Finding the strain along [11-20] under uniaxial stress at which TiPbS3 (R3m) has the desired volume per atom

At what strain along [11-20] under uniaxial stress does the volume per atom of TiPbS3 (R3m) reach 22.178 Å³, within 0.010 Å³? This is determined by calculations with rev-vdW-DF2 in VASP. Runs can be carried out at the following settings only: 0, +1, +2 and +3 %.

The initial run at 0 % gives a value of 22.070 Å³. As stretching a crystal usually gives it more volume, and the present result is too low, the setting +1 % lies on the appropriate side. Its run gives 22.174 Å³. This agrees with the target of 22.178 Å³ within the tolerance. The search stops.